Search over strain along [001] under uniaxial stress for a chosen minimum direct gap of RbCaIBr2 (Pmma)

Target: a minimum direct gap of 3.579 eV for RbCaIBr2 (Pmma), within 0.010 eV. Setting varied: strain along [001] under uniaxial stress. Each run is calculated with PBE in VASP 6.6.1. Only the settings -2.4, -1.2, 0, +1.2 and +2.4 % are supported for runs.

A first calculation at -2.4 % gives 3.609 eV. With the first run at an end of the range and its value too high, only one direction is left to explore. The workflow continues with -1.2 %: 3.580 eV. This value is close enough to the target, and the search stops here.